I want the biaxial strain in the (001) plane that brings the mean nearest-neighbour distance of CsCdCl3 (cubic perovskite) to 2.8493 Å, within 0.0040 Å, and I find it through r2SCAN+D3(BJ) calculations in VASP. In this workflow I am limited to the settings -3, -1.5, 0, +1.5 and +3 %.

The first run, at 0 %, gives 2.8324 Å.

At this point the result was too low. It is known that stretching a crystal usually moves its atoms apart, so the next run used +3 % and gave 2.8495 Å.

This result is close enough to the target of 2.8493 Å, and I end the search after two runs.

If I interpolate between the runs, exactly 2.8493 Å corresponds to roughly +2.96 %.